We screen 11 crystals that contain beryllium for an electronic permittivity of 5.9, with a tolerance of 0.2. Each calculation uses PBEsol in VASP and treats a single candidate.

The following table lists the minimum direct gap of every candidate from earlier calculations.

| candidate | structure | minimum direct gap (eV) |
|---|---|---|
| KBe2BO3F2 | R-3c | 6.157 |
| Be5CdSe6 | P3m1 | 1.421 |
| Zn3BeS4 | P-43m | 2.775 |
| BeTeO4 | I-4 | 2.921 |
| RbBe2BO3F2 | R32 | 6.083 |
| BeCu2SiSeS3 | Cm | 1.305 |
| Be2GaCuS4 | I-42m | 2.378 |
| Be3Cd3SeS5 | P3m1 | 1.613 |
| MgZnBeTe3 | P3m1 | 1.770 |
| BeF2 | P6_222 | 8.198 |
| Be2InCuS4 | I-42m | 1.651 |

The choice of candidates follows a trend in earlier results for crystals that contain beryllium. There, a larger minimum direct gap mostly comes with a lower electronic permittivity.

We compute KBe2BO3F2 first and obtain 2.2. The result is too low. We therefore pick a crystal with a smaller minimum direct gap: Be2GaCuS4, at 2.378 eV. It gives 6.7. By a linear estimate, the target corresponds to a minimum direct gap of about 3.050 eV. BeTeO4, at 2.921 eV, is the nearest remaining choice. It yields 3.2. We draw a straight line through the last two results. It places the target near a minimum direct gap of 2.502 eV. The nearest remaining candidate, Zn3BeS4 at 2.775 eV, gives 5.9. It matches 5.9 within the tolerance. The search ends after four runs.